**The minimum direct gap of crystals that contain sulfur and the search for a match**

Which of 11 crystals that contain sulfur has a minimum direct gap of 1.71 eV, within 0.08 eV? We calculate the minimum direct gap for one candidate at a time, with revPBE in SIESTA. Before these calculations, the structures had been relaxed with PBE.

One property is known from the start: the mean atomic mass. The table lists it for every candidate.

| candidate | structure | mean atomic mass (u) |
|---|---|---|
| CaAl4PbS8 | P422 | 43.7 |
| CdPbS2 | R3m | 95.9 |
| HgPbSeS | R3m | 129.7 |
| B2TeS2 | I4_1md | 42.7 |
| CdPbSeS | R3m | 107.7 |
| BaHfSO2 | P4mm | 76.0 |
| Pb5Te4S | I4/mmm | 157.8 |
| MgPbSeS | R3m | 85.6 |
| Mg3ZnS4 | Cmmm | 33.3 |
| MgZn5Se3S3 | P3m1 | 57.0 |
| BaTiSO2 | Pm | 49.9 |

The choice follows a trend seen in earlier results for crystals that contain sulfur. In these crystals, the minimum direct gap mostly falls as the mean atomic mass rises. A higher mean atomic mass usually means a smaller minimum direct gap. We start with CaAl4PbS8. The result is 3.31 eV. The result is above the target. We turn to a crystal with a higher mean atomic mass: CdPbSeS, at 107.7 u. Its result is 1.06 eV. A linear estimate puts the ideal mean atomic mass at about 89.2 u. Among those left, MgPbSeS is nearest with 85.6 u. It gives 1.32 eV. A linear estimate points to a mean atomic mass near 52.4 u. The nearest remaining candidate is BaTiSO2, with 49.9 u. Its result is 1.75 eV. This crystal is the one that was sought, and the search stops.